Question: which of these 13 crystals that contain titanium reaches a formation energy of −3.4297 eV/atom, within 0.1000 eV/atom? I answer it by calculating candidates one by one with r2SCAN in VASP 6.6.1.

The table below shows the mean nearest-neighbour distance for every candidate, taken from earlier calculations.

```
candidate            mean nearest-neighbour distance (Å)
Ti3NO2 (P-3m1)                                    2.1121
ZrTi2MoC4 (C2/m)                                  2.1783
Hf5TiCr2N8 (I4/mmm)                               2.1587
Hf4TiB5 (Immm)                                    2.3618
Ti3WSi2Ge2 (Pm)                                   2.6350
Ti3Ta3Al2C4 (P3m1)                                2.2593
Hf4TiC2N3 (R3m)                                   2.2376
TiAl (P4/nmm)                                     2.8294
Sr3HfTi2O9 (P4/mmm)                               2.1281
Ti3AlRu4 (Im-3m)                                  2.6370
Ti2W5 (C2/m)                                      2.7116
Ti2Al6CuPt3 (Cmmm)                                2.7006
ZrTiO4 (Pmmm)                                     2.0090
```

Earlier results for crystals that contain titanium show that those with a larger mean nearest-neighbour distance mostly have a higher formation energy. I use this to choose the next candidate.

I start with Ti3AlRu4, whose formation energy comes out as −0.8718 eV/atom. The result is above the target. Next I try ZrTiO4, whose mean nearest-neighbour distance is smaller (2.0090 Å), and obtain −3.4858 eV/atom. This crystal meets the requirement, and the search ends.